# Searching films that contain selenium for a wanted ionisation energy

We look for an ionisation energy of 5.22 eV, to within 0.06 eV, among 14 films that contain selenium, calculating the candidates one by one with PBE+D3(BJ) in GPAW 26.7.0. All structures used here had first been relaxed with PBEsol.

Before starting, we gather the band gaps of the candidates from earlier calculations, as shown in the table below.

```
candidate,crystal structure,film,band gap (eV)
InAgSe2(11-20),P3m1,8.6 Å,0.85
BeCdSeS(11-20),R3m,7.7 Å,2.37
ZnCdSe2(11-20),R3m,10.3 Å,1.51
ZnCdSeS(11-20),R3m,10.0 Å,1.66
Si2SeO3(0001),–,"7 Å, Se at the surface",2.40
Zn2CdSe2S(11-20),P3m1,10.1 Å,1.74
GaAgTeSe(11-20),P3m1,9.6 Å,0.83
MgZnSe2(11-20),R3m,4.1 Å,2.97
CdSe(10-10),–,"15 Å, Se at the surface",1.11
Se2C5O8(0001),–,"8 Å, Se at the surface",1.51
Cd4Se3S(10-10),–,"15 Å, S at the surface",1.18
BeSe(110),zinc blende,10.9 Å,2.33
Sb4Te5Se(010),C2/m,4.2 Å,1.17
Zn2TeSe(10-10),–,"7 Å, Se at the surface",1.89
```

For films that contain selenium, earlier results suggest that the ionisation energy is mostly higher where the band gap is larger. We let this guide the search. For the first candidate, Si2SeO3(0001), the calculation gives 6.44 eV. The result is above the target, so we pick a crystal with a smaller band gap. InAgSe2(11-20), at 0.85 eV, gives 5.49 eV. That is too high, so next comes a crystal with a smaller band gap: GaAgTeSe(11-20), whose band gap is 0.83 eV. It gives 5.24 eV. This is the crystal we were looking for, and the search ends here.